One candidate at a time, HSE06@PBE calculations in GPAW 26.7.0 give the band gap of 10 crystals of space group R-3m that contain oxygen until one reaches 3.857 eV, within 0.100 eV. Geometries were taken from r2SCAN relaxations done before these calculations. For all candidates, the mean atomic mass is available beforehand:

| candidate | mean atomic mass (u) |
|---|---|
| ZrGeO4 | 38 |
| KBiO2 | 70 |
| Ca2HgB2O6 | 36 |
| K2CaC2O6 | 22 |
| Zn2GaIn3O8 | 48 |
| Mg2GaIn3O8 | 42 |
| SrCa2P2O8 | 28 |
| HfSnO4 | 60 |
| La3YZr4O14 | 50 |
| LaAgO2 | 70 |

For crystals of space group R-3m that contain oxygen, a higher mean atomic mass has mostly come with a smaller band gap in earlier results, and the choice uses this.

To begin, ZrGeO4 was calculated. It gives 6.285 eV. Above target, so HfSnO4 is chosen for its higher mean atomic mass of 60 u. It yields 3.838 eV. This is the crystal that was looked for.